Search of crystals that contain gallium for a crystal of given band gap

Question: which of 12 crystals that contain gallium reaches a band gap of 3.38 eV, within 0.10 eV? I compute candidates one by one using PBEsol in Quantum ESPRESSO. Earlier calculations give the formation energy of each candidate:

| candidate | structure | formation energy (eV/atom) |
|---|---|---|
| Li2GaRhO4 | P-3m1 | -1.4760 |
| Al2GaAs2N | I-4m2 | -0.4507 |
| Sr2TaGaO6 | Fm-3m | -2.8715 |
| Al2GaPt2 | P3m1 | -0.8648 |
| Ga4BiSbAs2 | Pmm2 | -0.1303 |
| Al2Ga2SiO8 | C2/m | -2.5701 |
| Al2Ga3Sb3P2 | Cm | -0.2268 |
| Al2GaInSbAsP2 | Cm | -0.2517 |
| Y2AlGaN4 | I-4 | -1.2235 |
| Ga2Tl2Te2SeS | Pm | -0.4290 |
| AlGa2N3 | P6_3mc | -0.8992 |
| AlGa2Sb3 | P3m1 | -0.1199 |

For crystals that contain gallium, earlier results show formation energy and band gap mostly moving in opposite directions: a higher formation energy usually means a smaller band gap. I pick candidates accordingly. I start with Li2GaRhO4, which gives 0.55 eV. Below the target, so the next candidate should have a lower formation energy. Sr2TaGaO6, at -2.8715 eV/atom, gives 3.99 eV. The linear estimate from the last two runs is a formation energy near -2.6240 eV/atom. The closest remaining candidate is Al2Ga2SiO8, at -2.5701 eV/atom. It gives 3.37 eV. It matches the target of 3.38 eV, and I stop after three runs.